We seek the strain along [110] under uniaxial stress at which Si2GeC (P-4m2) has a mean nearest-neighbour distance of 2.075 Å, within 0.001 Å. The calculations use r2SCAN in VASP 6.6.1. The search is limited to the settings -2.4, -1.6, -0.8 and 0 %.

The search begins at 0 %. This gives 2.078 Å.

The value so far is too high. We know that stretching a crystal usually moves its atoms apart. The next setting is therefore -1.6 %. It gives 2.071 Å.

Draw a straight line through the last two points. It meets the target near -0.69 %. At -0.8 %, the closest setting, we get 2.075 Å.

The target of 2.075 Å is met within the tolerance. The search stops here.